**Crystals that contain selenium: which one has the wanted minimum direct gap**

The question is which of 14 crystals that contain selenium has a minimum direct gap of 2.37 eV, within 0.09 eV. The minimum direct gap is calculated with mBJ in VASP 6.6.1, one candidate at a time. Before these calculations, all structures had been relaxed with PBEsol.

The table below gives the known mean atomic mass of every candidate.

| candidate | structure | mean atomic mass (u) |
|---|---|---|
| Zn4TeSe2S | Pmm2 | 72 |
| Mg7Se6S | Imm2 | 48 |
| Pb6Te2Se3S | Pm | 147 |
| Cd2TeSe | P-4m2 | 108 |
| OsSnSe | Pmn2_1 | 129 |
| Cd4Te3Se | P-4m2 | 114 |
| MgCd4Se4S | Imm2 | 82 |
| Mg4TeSe3 | Cm | 58 |
| K2SnSe3 | P-1 | 72 |
| Zn2HgTeSe2 | P3m1 | 103 |
| TaCu3Se3S | R3m | 80 |
| Ca4PdSe6 | R-3c | 67 |
| Ga2CuAgSe4 | I-4 | 78 |
| BeCd2Se3 | I-4m2 | 78 |

The choice of candidate relies on earlier results for crystals that contain selenium. In those results, the minimum direct gap is mostly smaller where the mean atomic mass is higher.

1. First, Mg4TeSe3 is calculated. It gives 3.21 eV.
2. The value exceeds the target. The search moves to a higher mean atomic mass. MgCd4Se4S has 82 u and gives 2.25 eV.
3. The result is below the target. The next candidate should have a lower mean atomic mass. That is BeCd2Se3, at 78 u, which gives 2.32 eV.

The search is complete after three runs. This crystal meets the target.